**Search among sheets that contain scandium for a prescribed band gap**

Target: a band gap of 0.764 eV within 0.060 eV, among 12 sheets that contain scandium. Each candidate was calculated individually with PBEsol using the unnamed plane-wave code. The table below lists the mean nearest-neighbour distance of each candidate as known from earlier calculations.

```
candidate      mean nearest-neighbour distance (Å)
Sc2SnTe4                                    2.9273
Sc2P2Te2SeS3                                2.3748
Sc2As2Te2SeS3                               2.5016
ScTe3                                       2.8212
Sc2Te3                                      2.8504
Sc2SbAsTe3Se3                               2.7067
Sc3GaTe5Se                                  2.7676
Sc2Sb2Te2SeS3                               2.6643
ScInTeSe2                                   2.7426
ScInTe3                                     2.8649
ScInSe3                                     2.6563
Li3ScGa2S6                                  2.3408
```

Among sheets that contain scandium, a larger mean nearest-neighbour distance has mostly gone with a smaller band gap in earlier results, and the selection was made accordingly.

The search starts with ScInTe3, which gives 0.152 eV.

Too low. Moving to a smaller mean nearest-neighbour distance, the next candidate is Sc2SbAsTe3Se3 (2.7067 Å), which yields 0.923 eV.

From a straight line through the previous two results, the target corresponds to a mean nearest-neighbour distance of about 2.7393 Å. ScInTeSe2, at 2.7426 Å, is nearest among those left. Its result is 0.297 eV.

The search was stopped after three runs. According to the results so far and the rule used to select candidates, the sought crystal should have a mean nearest-neighbour distance in the range 2.7067 Å to 2.7426 Å. No untried candidate lies in this range, and the closest value obtained was 0.923 eV, for Sc2SbAsTe3Se3.